Among 12 films with (11-20) faces that contain bismuth, which one has a work function close to 4.16 eV? We accept anything within 0.05 eV. Each run is a PBE calculation in Quantum ESPRESSO 7.5. Here is the mean nearest-neighbour distance of each candidate. We know these from earlier calculations.

```
candidate        crystal structure                     film  mean nearest-neighbour distance (Å)
MgSnBi2(11-20)                 R3m                    7.3 Å                                 2.91
KBiO3(11-20)                  R-3c                    9.1 Å                                 2.20
SnPbBi2(11-20)                P3m1                    7.6 Å                                 3.11
VMnBi2(11-20)                P-3m1                    6.3 Å                                 2.77
AlInBi2(11-20)                R-3m                    8.5 Å                                 2.96
BaHfBiSb(11-20)                R3m                    6.6 Å                                 3.04
In2Bi(11-20)              P6_3/mmc                   11.0 Å                                 3.24
NiPdBi2(11-20)               P-3m1                    6.4 Å                                 2.70
Sn2Bi3(11-20)                    –  12 Å, Sn at the surface                                 3.03
CaMg2BiN(11-20)                  –   10 Å, N at the surface                                 2.34
PdPtBiSb(11-20)               P3m1                    6.4 Å                                 2.71
Ga2BiSb(11-20)                 R3m                    6.7 Å                                 2.72
```

Among films with (11-20) faces that contain bismuth, earlier results link the two properties. A larger mean nearest-neighbour distance mostly comes with a smaller work function. That guides the next choice.

Take PdPtBiSb(11-20) first. It gives 4.50 eV.

Above target. We go to VMnBi2(11-20), with its larger mean nearest-neighbour distance of 2.77 Å, and get 4.25 eV.

Too high. We move to MgSnBi2(11-20), whose mean nearest-neighbour distance is larger at 2.91 Å. That gives 4.47 eV.

The result for MgSnBi2(11-20) moved away from the target. That goes against the rule of thumb. So the mean nearest-neighbour distance is not all that matters. To bring the result down, we choose Sn2Bi3(11-20), whose mean nearest-neighbour distance of 3.03 Å is larger. Its result is 3.95 eV.

Draw a straight line through the last two results. It puts the target at a mean nearest-neighbour distance of about 2.98 Å. Of the crystals left, AlInBi2(11-20) comes nearest, at 2.96 Å. It gives 4.15 eV.

That is close enough to the target. This crystal is the one, and it took five runs to find.